# The share of W replaced by Fe that gives CoNiW2 (Pmmm) a chosen lattice parameter a

At which share of W replaced by Fe does the lattice parameter a of CoNiW2 (Pmmm) reach 2.491 Å? A deviation of 0.008 Å is allowed. The runs use LDA in SIESTA 5.4.2. The settings at which a calculation may be performed are restricted to 0, 25, 50 and 75 %.

A first calculation at 75 % gives 2.470 Å. The first run used a setting at one end of the range. Its result was too low. Only settings on one side remain. The next run uses 25 %. It gives 2.575 Å. One result is above the target, the other below. They come from 25 % and 75 %. The next run is at 50 %, and it yields 2.495 Å. The value is close enough to the target. No further runs are needed. For exactly 2.491 Å, interpolation between the runs gives about 54.0 %.